## The pressure at which Ti4Al3CoCu8 (P4/mmm) reaches a chosen lattice parameter a

At which pressure does Ti4Al3CoCu8 (P4/mmm) have a lattice parameter a of 2.8025 Å, within 0.0050 Å? To find out, we run SevenNet-l3i5 calculations in SevenNet 0.13.0 at several settings. Calculations are available only at 0, 4, 8, 12 and 16 GPa, so the answer has to be chosen from among these settings.

The first run, at 0 GPa, gives 2.8705 Å.

We know that pressure usually shortens the lattice parameters. With the value so far too high, this tells us to continue with 4 GPa, and that run yields 2.8314 Å.

Drawing a straight line through the last two results, we expect the target near 7.0 GPa. We therefore run at 8 GPa, the closest available setting, and obtain 2.8017 Å.

This is within the tolerance, so the search ends here after three runs.